Question: at which biaxial strain in the (10-10) plane does the density of MnGaRu2 (Heusler) reach 10.39 g/cm³, within 0.02 g/cm³? Calculations with PBEsol in the unnamed plane-wave code are used to find out. Runs can be done only at -1.5, -0.75, 0, +0.75 and +1.5 %.

At 0 % the result is 10.50 g/cm³. So far the value is too high. Known from physics: stretching a crystal usually lowers its density. Next run uses +0.75 % and gives 10.40 g/cm³. Close enough to 10.39 g/cm³. Stopped after two runs.